**Locating a required elastic constant C44 among crystals that contain platinum**

Problem: 11 crystals that contain platinum are candidates for an elastic constant C44 of 20 GPa, within 4 GPa. We calculate them one by one with optB88-vdW in SIESTA 5.4.2.

Start from volume per atom, known for each candidate from earlier calculations.

| candidate | structure | volume per atom (Å³) |
|---|---|---|
| TiPt3 | Cu3Au type | 15.44 |
| CoPt3 | Cu3Au type | 14.74 |
| NaPt2 | cubic Laves | 18.14 |
| Pt3Pb | Cu3Au type | 17.87 |
| PdPtS2 | R3m | 18.09 |
| TaPtSe4 | P-3m1 | 23.12 |
| MnPt3 | Cu3Au type | 15.24 |
| PtS2 | CdI2 type | 19.05 |
| Pt3Sn | Cu3Au type | 16.99 |
| PtSe2 | CdI2 type | 22.23 |
| TiPt | CsCl type | 16.04 |

Guide: in earlier results for crystals that contain platinum, the elastic constant C44 is mostly lower where the volume per atom is larger.

Candidate 1 is PtS2, which gives 25 GPa.

This is too high, so a crystal with a larger volume per atom comes next: PtSe2, with a volume per atom of 22.23 Å³. It gives 19 GPa.

This is the crystal sought, found after two runs.